Search over biaxial strain in the (0001) plane for a target Fermi velocity in FeCo (WC type)

Objective: a Fermi velocity of 2.29 ×10⁵ m/s ± 0.01 ×10⁵ m/s for FeCo (WC type), reached by adjusting the biaxial strain in the (0001) plane. Method: WC, run in GPAW. Prior to these calculations, all structures had been relaxed with PBE. The search is confined to -1.5, -1, -0.5 and 0 %, since runs are possible at these settings only.

The initial calculation is made at 0 % and returns 2.20 ×10⁵ m/s.

With -1 %, the next run gives 2.29 ×10⁵ m/s. This follows from the first run, which used the outermost setting and returned a value that was too low, so only one side of the range was left to search. That meets the target of 2.29 ×10⁵ m/s within the set tolerance, so no further runs are needed.